The question in this part is which of 15 crystals of space group P2 has a formation energy of -1.858 eV/atom, within 0.080 eV/atom, where the formation energy is calculated for one candidate at a time with PBE in VASP. The mean nearest-neighbour distance of each candidate is already known from earlier calculations and is listed in the table below.

```
candidate,mean nearest-neighbour distance (Å)
TaVTe4Se4,2.705
ScCuW2O8,1.909
SiGeCO6,1.504
MgCdW2O8,1.911
ZrSiSnO6,1.775
CdW2SnO8,1.932
MgCdMo2O8,1.885
MgZnW2O8,1.893
YSc2AlN4,2.107
ZrHfGe2Se8,2.475
Al2Ga2SbAs2P,2.472
TiSiS4,2.166
Zr3SiGe2O12,1.778
MgHgW2O8,1.914
MgZnTe2O8,1.943
```

Among crystals of space group P2, previous results suggest that when the mean nearest-neighbour distance is larger, the formation energy is mostly higher too, so this relation was used to select candidates.

The search begins with MgZnTe2O8, for which the calculation gives -1.353 eV/atom. This is too high, so the next candidate should have a smaller mean nearest-neighbour distance: ZrSiSnO6, with a mean nearest-neighbour distance of 1.775 Å, which gives -2.434 eV/atom. Drawing a straight line through the last two results, the target would be reached at a mean nearest-neighbour distance of about 1.865 Å, so the nearest remaining candidate, MgCdMo2O8 (1.885 Å), was calculated next and gives -2.016 eV/atom. The last two results give a straight line that reaches the target at a mean nearest-neighbour distance of roughly 1.927 Å, and CdW2SnO8, whose mean nearest-neighbour distance of 1.932 Å is nearest among those left, gives -1.855 eV/atom. This is close enough to the target of -1.858 eV/atom, so this crystal is the one that was sought, found after four runs.